For CdSe (zinc blende), the task is to tune the biaxial strain in the (001) plane until the density is 5.585 g/cm³ to within 0.004 g/cm³. The calculations were done with vdW-DF-cx in VASP 6.6.1. We can only run at -1.6, -0.8, 0, +0.8 and +1.6 %, which means the closest match among those is the best we can report.

I started at 0 % and got 5.560 g/cm³. The value so far is too low. Since stretching a crystal usually lowers its density, the next setting to try is −0.8 %, which gave 5.584 g/cm³. Good enough, as it's inside the tolerance, and the search ends there.